At what number of layers does WS2 (R3m) have a band gap of 1.601 eV, within 0.050 eV? HSE06@PBE runs in GPAW are used to find out. The crystal structures were relaxed beforehand with PBE+D3(BJ). The available settings are 1, 2, 3 and 5 layers, and nothing in between can be run.

Starting at 1 layer yields 2.446 eV. Already at an end of the range, the first run gave a value that is too high. That leaves settings on one side only. Next is 2 layers, which gives 1.900 eV. That step moved toward the target, not far enough. A run at 3 layers yields 1.635 eV. This lies within the tolerance. Done in three runs.